# SrCO3 (R-3c): adjusting the strain along [1-100] under uniaxial stress to reach a given volume per atom

We want to know the strain along [1-100] under uniaxial stress for which the volume per atom of SrCO3 (R-3c) comes to 14.487 Å³ within 0.006 Å³. Calculations with SevenNet-l3i5+D3(BJ), carried out in SevenNet 0.13.0, will tell us. Only -3, -1.5, 0, +1.5 and +3 % are available as settings for the runs, and any answer must be chosen from among them.

The first calculation, at +3 %, yields 14.571 Å³. Since the value is too high and stretching a crystal usually gives it more volume, there is no need to test settings on the other side. The next run, at 0 %, produces 14.525 Å³. The linear estimate based on the last two runs is about −2.5 %. Since −3 % is the nearest setting we have, we run there and find 14.443 Å³. A straight line through the last two runs reaches the target at about −1.4 %. The nearest available setting is −1.5 %, and it gives 14.489 Å³. This meets the target of 14.487 Å³ within the tolerance, and the search is complete.